The aim is to find the strain along [11-20] under uniaxial stress that brings the volume per atom of Y3AlO6 (R3) to 12.686 Å³, within 0.006 Å³. This is done by a sequence of calculations with PET-MAD-S 1.6 in UPET 0.3.1. The settings open to calculation are restricted to -3.6, -2.4, -1.2 and 0 %.

A value of 12.604 Å³ results from the first run, at -2.4 %. The value obtained so far is too low. Since stretching a crystal usually gives it more volume, the next run is made at 0 %, which gives 12.683 Å³. The tolerance is thereby met, and no further runs are needed.